**Matching a required minimum optical phonon frequency within a set of crystals of two elements**

Using r2SCAN+D3(BJ) in the unnamed code, calculate the minimum optical phonon frequency of 15 crystals of two elements one by one until one comes to 232 cm⁻¹ within 8 cm⁻¹. Table of volumes per atom for the candidates, taken from earlier calculations:

```json
[
  {"candidate": "TaS2", "structure": "P6_3/mmc", "volume per atom (Å³)": 19.549},
  {"candidate": "SiO2", "structure": "I-42d", "volume per atom (Å³)": 14.472},
  {"candidate": "TeO3", "structure": "R-3c", "volume per atom (Å³)": 11.382},
  {"candidate": "Rh2O3", "structure": "R-3c", "volume per atom (Å³)": 10.498},
  {"candidate": "Bi2Te3", "structure": "R-3m", "volume per atom (Å³)": 35.073},
  {"candidate": "ZnS", "structure": "P6_3mc", "volume per atom (Å³)": 19.276},
  {"candidate": "Li2O", "structure": "antifluorite", "volume per atom (Å³)": 7.732},
  {"candidate": "C5Cl4", "structure": "P2_1/c", "volume per atom (Å³)": 18.068},
  {"candidate": "GaN", "structure": "wurtzite", "volume per atom (Å³)": 11.272},
  {"candidate": "SiO2", "structure": "rutile", "volume per atom (Å³)": 7.732},
  {"candidate": "BeCl2", "structure": "Ibam", "volume per atom (Å³)": 21.860},
  {"candidate": "SiSe2", "structure": "CdI2 type", "volume per atom (Å³)": 21.501},
  {"candidate": "SnSe2", "structure": "CdI2 type", "volume per atom (Å³)": 26.298},
  {"candidate": "InTe", "structure": "P-6m2", "volume per atom (Å³)": 35.966},
  {"candidate": "Sb2S3", "structure": "Pnma", "volume per atom (Å³)": 24.597}
]
```

Past results for crystals of two elements: where the volume per atom is larger, the minimum optical phonon frequency is mostly lower. Choosing candidates on that basis. Started with SiSe2. Its minimum optical phonon frequency comes out at 134 cm⁻¹. Result below target. Next candidate SiO2 (I-42d), whose volume per atom of 14.472 Å³ is smaller. It gives 154 cm⁻¹. That is below the target. Moved to a smaller volume per atom with Li2O, at 7.732 Å³. Result: 485 cm⁻¹. Linear estimate from the last two results: target near a volume per atom of 12.884 Å³. Closest remaining candidate is TeO3 (11.382 Å³). Result: 228 cm⁻¹. Match found: this is the crystal that was looked for. Search closed.